At which thickness of a film with (001) faces does the mean nearest-neighbour distance of RhRu (C2/m) reach 2.623 Å, within 0.003 Å? We answer this with PET-MAD-S 1.6 calculations in UPET. Only a fixed set of settings can be used. These are 4.6, 9.2, 13.8 and 18.5 Å.

We start at 13.8 Å. The result is 2.618 Å. This is too low. One run does not show which way to go, so we try 9.2 Å. It gives 2.601 Å. We moved the wrong way. At 18.5 Å, on the other side, we get 2.625 Å. That is close enough. 18.5 Å gives 2.625 Å, which matches the target of 2.623 Å.

Each run is shown below, in the order in which it was made.

| thickness (Å) | mean nearest-neighbour distance (Å) |
|---|---|
| 13.8 | 2.618 |
| 9.2 | 2.601 |
| 18.5 | 2.625 |